**A search among crystals of space group Cm for a given formation energy**

We searched among 13 crystals of space group Cm for one with a formation energy of -1.83 eV/atom, within 0.07 eV/atom, calculating the formation energy with SevenNet-l3i5+D3(BJ) in SevenNet for one candidate at a time.

The table below lists the mean nearest-neighbour distance of each candidate, as known from earlier calculations.

```
candidate      mean nearest-neighbour distance (Å)
Sn2Se3S                                     2.6588
SiGe2P3                                     2.3124
GaIn3Se3S                                   2.5413
GaIn5Se6                                    2.6083
Al2GaIn3Se4S2                               2.4849
AlGa2In3N6                                  1.9875
AlGaIn2O6                                   1.9562
Zn7HgSe2S6                                  2.3606
Zn8TeSeS6                                   2.3574
Ga3InO6                                     1.8989
ZnSiO3                                      1.7466
Ga4SbAs4P                                   2.4456
Ga6TeSe5                                    2.4753
```

Among crystals of space group Cm, earlier results indicate that a larger mean nearest-neighbour distance is mostly accompanied by a higher formation energy. This relation was used to select the next candidate.

The search started with Ga4SbAs4P, whose formation energy comes out as -0.17 eV/atom. This is above the target, so we turned to a crystal with a smaller mean nearest-neighbour distance, namely ZnSiO3 (1.7466 Å), which gives -2.02 eV/atom. A straight line through the last two results puts the target at a mean nearest-neighbour distance of about 1.8184 Å. Of the candidates left, Ga3InO6 comes nearest, with 1.8989 Å. It gives -1.84 eV/atom. This candidate is accordingly the crystal in question, which brought the search to an end.